Calculations with PBE+D3(BJ), performed in CP2K 2026.2, are used to locate the pressure at which BaAl4 (I4/mmm) has a density of 3.63 g/cm³, within 0.01 g/cm³. Calculations are available only at the following settings: 0, 1, 2 and 4 GPa.

A first calculation at 0 GPa yields 3.56 g/cm³.

It is well established that pressure raises the density. As the current result was too low, the setting 2 GPa was the sensible next choice, and it returned 3.68 g/cm³.

A straight line through the last two runs reaches the target at about 1.2 GPa. The nearest available setting is 1 GPa, which gives 3.62 g/cm³.

This meets the target within the tolerance, and three runs were needed in all.